Which of the 8 crystals of space group P-4m2 reaches a c-axis Drude plasma energy of 3.8 eV, within 0.1 eV? To answer this, PBE calculations in VASP are run for one candidate at a time.

Listed below is the volume per atom of every candidate, as obtained in earlier calculations.

```
candidate  volume per atom (Å³)
TiAlP2                     21.5
TiAlAs2                    24.3
TiAlSb2                    31.1
NbSiC2                     12.5
WSiC2                      12.0
TiAlN2                     11.5
MoSiC2                     11.9
TaSiC2                     12.5
```

In earlier results for crystals of space group P-4m2, the c-axis Drude plasma energy is mostly lower where the volume per atom is larger. This is used to choose the next candidate. Starting with TiAlSb2, the calculation gives 1.4 eV. This is too low, so a crystal with a smaller volume per atom is next: TiAlP2, with 21.5 Å³. It gives 2.2 eV. Too low. Next comes NbSiC2, whose volume per atom is smaller, at 12.5 Å³, and its result is 3.8 eV. Here the search stops, since this crystal meets the target within the tolerance.